**Strain along [100] under uniaxial stress as a control parameter for the density of HfTa2C3 (I4/mmm)**

This section determines which strain along [100] under uniaxial stress brings the density of HfTa2C3 (I4/mmm) to 13.977 g/cm³ within 0.009 g/cm³, using PBEsol in VASP 6.6.1. Calculations are available only at -0.8, 0, +0.8 and +1.6 %.

The search starts at 0 %, where the result is 14.088 g/cm³. It is known that stretching a crystal usually lowers its density. Given a result that is too high, the search continued with +0.8 %, which gave 14.031 g/cm³. A linear estimate from the last two runs places the target near +1.56 %. The closest setting that can be used is +1.6 %, and it yields 13.975 g/cm³. The value falls within the tolerance, which ends the search after three runs.